Which of 17 crystals of two elements has a density of 4.98 g/cm³, within 0.50 g/cm³? To find out, we calculate the density with PBE in VASP for one candidate after another.

The following table lists the known mean atomic mass of each candidate.

```
candidate   structure  mean atomic mass (u)
TaAl             Cmmm                   104
AlSn3          P4/mmm                    96
Sn3S2          P2_1/m                    84
SnO2         P4_2/mnm                    50
AlRh2          I4/mmm                    78
Fe4Co            R-3m                    56
NbP4           P4/mmm                    43
Nb2C             Pbcn                    66
ZnN2           I4/mmm                    31
ErS         rock salt                   100
InAg4            Ccce                   109
YPt3       Cu3Au type                   169
Li3Al2           R-3m                    15
Ti5Sn3       P6_3/mcm                    74
MgZn2            C2/c                    52
TaN           WC type                    97
TiC          P6_3/mmc                    30
```

The choice is guided by what earlier results show for crystals of two elements: where the mean atomic mass is higher, the density is mostly higher as well. Starting with Ti5Sn3, we obtain 6.43 g/cm³. Since the result exceeds the target, the next choice is Fe4Co, whose mean atomic mass of 56 u is lower. It yields 8.11 g/cm³. Contrary to the rule of thumb, Fe4Co takes us further from the target. The mean atomic mass clearly does not decide everything, and we carry on. Since the result exceeds the target, the next choice is TiC, whose mean atomic mass of 30 u is lower. It yields 4.10 g/cm³. Drawing a straight line through the last two results, we expect the target near a mean atomic mass of 36 u. ZnN2, with 31 u, is the nearest remaining candidate and gives 2.37 g/cm³. The result for ZnN2 moved away from the target, against the rule of thumb, so the mean atomic mass is not all that counts. The search continues. Since the value falls short of the target, MgZn2 was taken next because of its higher mean atomic mass of 52 u. The result is 5.05 g/cm³. So this is the crystal that was looked for, and no further candidates need to be checked.